For Si5Ge6Sn (P3m1), the biaxial strain in the (0001) plane is varied until the strain normal to the plane is 0.554 % within 0.090 %. Each run is an r2SCAN calculation in VASP 6.6.1. Possible settings: -3, -1.5, +1.5 and +3 % only.

The first run, at -3 %, gives 1.103 %.
Next run: +1.5 %, chosen because the value is too high and a crystal that is stretched in a plane usually gets thinner across it. It gives -0.408 %.
Following a straight line through the last two runs, about -1.4 % should hit the target. At -1.5 %, the nearest setting available, the result is 0.587 %.
Target reached within the tolerance after three runs, so no further runs are needed.